### Selecting by band gap from a set of crystals of space group I-4m2

The task is to find, among 8 crystals of space group I-4m2, one whose band gap is 3.709 eV to within 0.100 eV. Each candidate is calculated in turn with PBEsol in PySCF 2.15.1. The crystal structures used here had been relaxed beforehand with r2SCAN. The mean atomic mass is already known for every candidate, as listed below.

```
candidate   mean atomic mass (u)
TaAlSiGeO8                    36
In5SbP4                       82
Al5As2P3                      38
YTaSiGeO8                     42
Ga2CuSbS2                     65
Ga2CuAsS2                     57
Al2BAsP2                      34
In2AgAsSe2                    95
```

We can be guided by a trend seen before in crystals of space group I-4m2: those with a higher mean atomic mass mostly have a smaller band gap.

Starting with In2AgAsSe2, we find a band gap of 0.000 eV.

Too low. We therefore choose YTaSiGeO8, whose mean atomic mass is lower (42 u), and find 3.380 eV.

We are below the target, so we move to TaAlSiGeO8, with a lower mean atomic mass of 36 u. Its result is 3.641 eV.

The result fits the target of 3.709 eV, so this is the crystal we wanted. In all, the search took three runs.